### Searching crystals that contain lead for a target Young's modulus

Among 13 crystals that contain lead, we seek one whose Young's modulus is 74.63 GPa, within 8.00 GPa. Calculations with PBEsol in SIESTA check the candidates one at a time.

Earlier calculations supply one number per candidate: its formation energy. The table gives these numbers.

| candidate | structure | formation energy (eV/atom) |
|---|---|---|
| SnPb2Se3 | P-3m1 | -0.573 |
| TiSnPb2O6 | Fm-3m | -1.959 |
| SrSn2PbO6 | P4/mmm | -1.843 |
| HfPbO3 | cubic perovskite | -2.665 |
| LaAlPbO4 | I4mm | -2.738 |
| La3Pb | Cu3Au type | -0.408 |
| KPbBr3 | cubic perovskite | -1.397 |
| BaPbP | P-6m2 | -0.600 |
| ZnPb3S4 | Pm-3m | -0.477 |
| SrPb2 | CdI2 type | -0.438 |
| KPb2 | cubic Laves | -0.194 |
| Pb2SeS | P4/mmm | -0.608 |
| LaPb3 | Cu3Au type | -0.464 |

A rule of thumb guides the next pick. In earlier results for crystals that contain lead, those with a higher formation energy mostly have a lower Young's modulus.

The first candidate is HfPbO3. Its Young's modulus comes out at 247.75 GPa.

The result is above the target. We turn to a crystal with a higher formation energy: Pb2SeS, at -0.608 eV/atom. Its result is 77.98 GPa.

So the search has found its crystal. It took two runs.